Al2InAs2N (I-4m2): determination of the biaxial strain in the (001) plane that yields a specified volume per atom

The aim is to find the biaxial strain in the (001) plane at which the volume per atom of Al2InAs2N (I-4m2) reaches 19.54 Å³, within 0.02 Å³. This is determined by calculations with PET-OMat-S in UPET 0.3.1. Only the settings -1, 0, +1 and +2 % can be used for the runs.

An initial calculation at 0 % resulted in 19.67 Å³.

Because stretching a crystal usually gives it more volume, a result that is too high indicates on which side the next setting lies. −1 % was therefore run, giving 19.55 Å³. This lies within the tolerance, and the search was completed.